Which pressure gives BN (P6_3/mmc) a mean nearest-neighbour distance of 1.445 Å, within 0.001 Å, is the question here, and calculations with rev-vdW-DF2 in VASP settle it. Only the settings 0, 2, 4 and 8 GPa enter the calculations, so the answer must come from among them.

The first run, at 0 GPa, gives 1.450 Å.

The current result is too high, and pressure usually brings the atoms closer together. The next run therefore uses 4 GPa and yields 1.445 Å. This is within the tolerance of the target value, so the search ends.